# How share of Mo replaced by Ta controls the lattice parameter c of MoN (WC type)

Calculations in VASP with r2SCAN are used here. They should find the share of Mo replaced by Ta at which MoN (WC type) reaches a lattice parameter c of 2.8490 Å, within 0.0020 Å. Only a limited set of settings is available. It consists of 0, 33.3, 66.7 and 100 %.

At 0 %, the first run gives 2.8433 Å. Because the first run sat at the end of the range and came out too low, only one side can be searched. 66.7 % is tried next. It yields 2.8593 Å.

A straight line through the last two runs reaches the target near 24 %. The closest available setting is 33.3 %. It gives 2.8480 Å. That is close enough to 2.8490 Å. The search stops after three runs.